The task is to find the pressure that gives TaNb2VN4 (R3m) a density of 9.54 g/cm³. The result may differ from the target by 0.01 g/cm³. Each run uses PBE in CP2K. We can run calculations at the following settings only: 0, 1.5, 3 and 4.5 GPa.

The first setting tried is 0 GPa. The calculation gives 9.49 g/cm³.

At this point the value is too low. The relevant fact is that pressure raises the density. This points to 1.5 GPa as the next setting. The run gives 9.54 g/cm³. The result lies within the tolerance. The search took two runs in total.